We have 8 films that contain nitrogen and want one with an ionisation energy of 4.9 eV, give or take 0.1 eV. Each candidate gets its own PBEsol calculation in Quantum ESPRESSO. The following table collects the band gap of each candidate, as known from earlier calculations.

<table>
<tr><th>candidate</th><th>crystal structure</th><th>film</th><th>band gap (eV)</th></tr>
<tr><td>BN(110)</td><td>zinc blende</td><td>19.1 Å</td><td>2.5</td></tr>
<tr><td>Li4NCl(11-20)</td><td>R-3m</td><td>3.6 Å</td><td>0.9</td></tr>
<tr><td>GaB2N3(100)</td><td>Imm2</td><td>6.8 Å</td><td>2.0</td></tr>
<tr><td>NaSi2N3(110)</td><td>Cmc2_1</td><td>4.8 Å</td><td>2.8</td></tr>
<tr><td>AlGaInN3(010)</td><td>Cm</td><td>9.8 Å</td><td>1.2</td></tr>
<tr><td>ScAlGaN3(110)</td><td>I4mm</td><td>8.6 Å</td><td>1.6</td></tr>
<tr><td>YSc2InN4(100)</td><td>I4/mmm</td><td>9.3 Å</td><td>0.9</td></tr>
<tr><td>YScN2(11-20)</td><td>–</td><td>8 Å, Sc at the surface</td><td>1.2</td></tr>
</table>

The search draws on a trend in earlier results for films that contain nitrogen. Those with a larger band gap mostly show a higher ionisation energy.

The search starts with YSc2InN4(100). Its ionisation energy is 3.7 eV. To raise the value, we try ScAlGaN3(110), with a band gap of 1.6 eV, which is larger. It returns 4.2 eV. On a straight line, the target sits at a band gap around 2.6 eV. We pick BN(110), whose band gap of 2.5 eV comes closest, and obtain 6.8 eV. Drawing a straight line through the latest two points, we expect the target at a band gap of about 1.8 eV. GaB2N3(100), with 2.0 eV, is the nearest choice and returns 5.8 eV. For a crystal that meets the target of 4.9 eV, the results and the search rule call for a band gap from 1.6 eV to 2.0 eV. That is where the search stops, because no untried candidate falls in the range. The closest value so far, 4.2 eV, belongs to ScAlGaN3(110).